### Identification of a crystal of prescribed volume per atom among crystals that contain zirconium

To find which of 15 crystals that contain zirconium has a volume per atom of 10.97 Å³ within 0.50 Å³, calculations with PBEsol in the unnamed plane-wave code were carried out candidate by candidate. The candidates are listed below together with their known mean atomic mass.

| candidate | structure | mean atomic mass (u) |
|---|---|---|
| ZrC | Cmmm | 51.62 |
| ZrS | Immm | 61.64 |
| Zr2O | P6_3/mmc | 66.15 |
| Zr2InN | P6_3/mmc | 77.82 |
| ZrB | rock salt | 51.02 |
| ZrO2 | Pca2_1 | 41.07 |
| ZrV2 | P6_3/mmc | 64.37 |
| Zr2Hf3Ti5Ta3Mo3 | P1 | 111.75 |
| ZrH2 | P1 | 31.08 |
| ZrSi2 | Cmcm | 49.13 |
| ZrSnTe | P4/nmm | 112.51 |
| Zr3N2 | R-3c | 60.34 |
| ZrO2 | P2_1/c | 41.07 |
| KZr4As3 | R-3m | 78.59 |
| CaZrF6 | Fm-3m | 30.66 |

Among crystals that contain zirconium, a higher mean atomic mass has been found in earlier results to go mostly with a larger volume per atom, and the choice of candidates was guided accordingly.

The search was begun with ZrB, for which 14.37 Å³ was obtained. This result is too high, so a candidate with a lower mean atomic mass was taken next: ZrH2, with a mean atomic mass of 31.08 u. It gave 9.02 Å³. As the value fell short of the target, ZrO2 (Pca2_1), whose mean atomic mass is higher at 41.07 u, was calculated next and gave 11.22 Å³. This crystal is thus the one that was looked for, and no further candidates were calculated.